# Required biaxial strain in the (001) plane for a target in-plane stress in SiGe3Sn4 (Cm)

For SiGe3Sn4 (Cm), which biaxial strain in the (001) plane gives an in-plane stress of −3.170 GPa within 0.300 GPa? Calculations with PBEsol in GPAW answer this. Runs are possible at -3, -1.5, +1.5 and +3 % only.

First run, at −1.5 %: −1.556 GPa. The last result was too high. The next step follows because more stretching needs more tensile stress. It is −3 %, which gives −3.229 GPa. The target was −3.170 GPa. This result is within the tolerance, so the search stops. Between the runs, the interpolated setting for −3.170 GPa is about −2.95 %.